At which share of Si replaced by Ti does the maximum zone-centre vibration frequency of SiO2 (P3_121) come to 1035.83 cm⁻¹, within 8.00 cm⁻¹? Calculations with PET-OMat-S, performed in UPET, are used to answer this. Only the following settings can be evaluated: 0, 33.3, 66.7 and 100 %.

The first run, at 100 %, gives 965.42 cm⁻¹.

The opening run was placed at the end of the range and returned a value below the target. This leaves candidate settings on one side only. The run at 66.7 % follows and yields 1036.94 cm⁻¹.

This satisfies the tolerance, and the search is concluded.